Runs with PET-OMat-S in UPET 0.3.1 are used to pin down the biaxial strain in the (10-10) plane at which the strain normal to the plane of Co2NiRuSi8 (R3m) equals 1.25 %, to within 0.20 %. Only -2, -1, +1 and +2 % are on offer as run settings.

The first run, at -2 %, gives 2.66 %. Current result too high. Physically, a crystal that is stretched in a plane usually gets thinner across it. That points towards -1 %, which returns 1.27 %. That is within the tolerance of the target, so the search stops here after two runs.